Calculations with HSE06@PBE in GPAW 26.7.0 were used to establish at which thickness of a hydrogen-capped film with (10-10) faces the electron affinity of SiGe (wurtzite) comes to 3.205 eV, with a tolerance of 0.008 eV. The crystal structures used here had previously been relaxed with PBEsol. Calculations are available only at 6.8, 10.1, 13.5 and 16.9 Å.

The search was started at 13.5 Å, where a value of 3.340 eV was obtained. The value exceeds the target, and with a single point the direction of change is unknown. A second calculation at 10.1 Å gave 3.290 eV. The step was too small. A run further along, at 6.8 Å, resulted in 3.201 eV. This lies within the tolerance, and the search was completed.